Among 9 crystals of space group F-43m, one with a formation energy of -0.4962 eV/atom, within 0.1000 eV/atom, is sought. Candidates are calculated one at a time with PBE in CP2K 2026.2.

The table lists the mean nearest-neighbour distance of each candidate from earlier calculations.

| candidate | mean nearest-neighbour distance (Å) |
|---|---|
| TiAl2Ru | 2.666 |
| BaSrZrTiO6 | 2.187 |
| InAlSb2 | 2.753 |
| SrCaOsH6 | 1.932 |
| MgZnAl4Se8 | 2.553 |
| YTaZnRe | 2.883 |
| BaSrZrNbO6 | 2.233 |
| CaZrHfPbO6 | 2.230 |
| YMgScOs | 2.985 |

The choice is guided by earlier results for crystals of space group F-43m: where the mean nearest-neighbour distance is larger, the formation energy is mostly higher as well.

1. For InAlSb2, the first candidate, the formation energy is -0.1449 eV/atom.
2. The value is too high, so TiAl2Ru is tried next for its smaller mean nearest-neighbour distance of 2.666 Å. It gives -0.5555 eV/atom.

Being close enough to -0.4962 eV/atom, this crystal ends the search.